## On the biaxial strain in the (0001) plane required for a given density of NbMoTe2Se2 (P-6m2)

At what biaxial strain in the (0001) plane does the density of NbMoTe2Se2 (P-6m2) reach 6.935 g/cm³, to within 0.020 g/cm³? This question is addressed here by calculations with rev-vdW-DF2 in VASP 6.6.1. The set of settings at which calculations were possible is limited to -2, -1, 0, +1 and +2 %.

At -1 %, the initial run yields 7.224 g/cm³. The value obtained so far is too high. Since stretching a crystal usually lowers its density, the next run uses +1 %, which gives 7.030 g/cm³. A straight line through the preceding two runs meets the target at approximately +2.0 %. Since +2 % is the nearest setting available, the calculation is made there, giving 6.924 g/cm³. This lies within the tolerance around the target of 6.935 g/cm³, and the search ends after three runs.